Calculations with PBE in VASP are used to find which of 11 films with (100) faces reaches an ionisation energy of 5.886 eV, within 0.070 eV. We go through the candidates one by one. Earlier calculations give the band gap of each candidate. The table below lists these values.

```
candidate	crystal structure	film	band gap (eV)
NaBiS2(100)	Fdd2	8.1 Å	1.8
GaIn4As3P2(100)	Imm2	4.2 Å	1.3
K4I2O(100)	I4/mmm	13.4 Å	1.0
ScGaO3(100)	Pnma	5.4 Å	2.4
ZrTiO4(100)	C2/m	15.4 Å	1.9
Si2Ge3Sn(100)	I-4m2	8.2 Å, H-capped	0.9
LaSbSe2O(100)	P4/nmm	4.1 Å	1.1
Sn4PbSe5(100)	I4/mmm	4.3 Å	1.2
SnPbTeS(100)	Pmmn	4.4 Å	0.6
Ga2InAs3(100)	I-4m2	8.3 Å	0.9
K4NaCl5(100)	C2/m	6.4 Å	3.0
```

Earlier results for films with (100) faces show that those with a larger band gap mostly have a higher ionisation energy. We use this to guide the choice. The search opens with GaIn4As3P2(100), whose ionisation energy turns out to be 5.151 eV. We are below the target, so the next crystal should have a larger band gap. NaBiS2(100) fits, with 1.8 eV, and gives 4.864 eV. The rule of thumb fails for NaBiS2(100). Its result lies further from the target, so the band gap does not tell the whole story. We go on. We are below the target, so the next crystal should have a larger band gap. ScGaO3(100) fits, with 2.4 eV, and gives 5.855 eV. The result lies within the tolerance, so we have found the crystal we wanted after three runs.